The question was at which share of Cl replaced by I the mean nearest-neighbour distance of Cs2PtCl4 (P4/mmm) would reach 2.717 Å, within 0.020 Å, and we answered it with PBEsol calculations in the unnamed code. Only the settings 0, 50, 75 and 100 % are admissible for the calculations.

At 0 %, the starting point, the calculation gave 2.641 Å. That first run, at the outermost setting, gave a value that was too low. Nothing lay past it, so we went the other way to 75 %, and the result was 2.787 Å. Joining the last two results with a straight line pointed to about 39 % for the target. The run at 50 %, the nearest available setting, gave 2.730 Å. So we had hit the target within the tolerance and stopped.